Finding the biaxial strain in the (0001) plane at which Si5Sn (P3m1) reaches a set mean nearest-neighbour distance

At which biaxial strain in the (0001) plane does the mean nearest-neighbour distance of Si5Sn (P3m1) reach 2.3850 Å, within 0.0010 Å? I answer this with TPSS calculations in VASP. The available settings are -2.4, -1.2, 0, +1.2 and +2.4 %. I cannot run the calculation at any other value.

At 0 %, the first calculation yields 2.3918 Å.

The value so far is too high. Since stretching a crystal usually moves its atoms apart, I moved to -2.4 %, which gave 2.3790 Å.

The straight line through the last two results crosses the target at about -1.3 %. At the nearest setting, -1.2 %, I get 2.3851 Å.

With that, the target is met and no further runs are needed.